Calculations with EAM, performed in LAMMPS 22 Jul 2025, are used to locate the share of Co replaced by Au at which Co2Ag (CdI2 type) has a lattice parameter c of 6.5716 Å, within 0.0060 Å. Within this study, a crystal can be computed at 0, 5.56, 12.5 and 25 % only.

A first calculation at 0 % yields 6.4650 Å. With the extreme setting of the first run giving too low a result, every remaining candidate lay on a single side of it. Of these, 5.56 % was tried next, and the calculation returned 6.5068 Å. A straight line through the last two runs reaches the target at about 14.2 %. The nearest available setting is 12.5 %, which gives 6.5524 Å. The change was in the right sense but too small, and the search proceeds further, to 25 %, where the result is 6.5847 Å. The search ended without a match. The target of 6.5716 Å falls between the results for the adjacent settings 12.5 % and 25 %, but both miss it by more than the tolerance allows. The nearest result came from 25 %, with 6.5847 Å. Interpolating linearly between the two suggests the target would be reached at about 19.9 %.